The question to be answered is at which pressure the volume per atom of NiSi2 (fluorite) reaches 12.796 Å³, within 0.020 Å³. It is answered by calculations with PET-MAD-S 1.6 in UPET 0.3.1. Calculations can be carried out at the following settings only: 0, 1.5, 3 and 4.5 GPa.

The first run, at 0 GPa, gives 12.903 Å³. It is known that pressure lowers the volume per atom. With the current value too high, the setting is therefore moved to 3 GPa, and 12.683 Å³ is obtained.

The linear estimate from the last two runs is about 1.5 GPa. Since 1.5 GPa is the nearest available setting, it is chosen, and it gives 12.792 Å³. Since this lies within the tolerance, no further run is needed.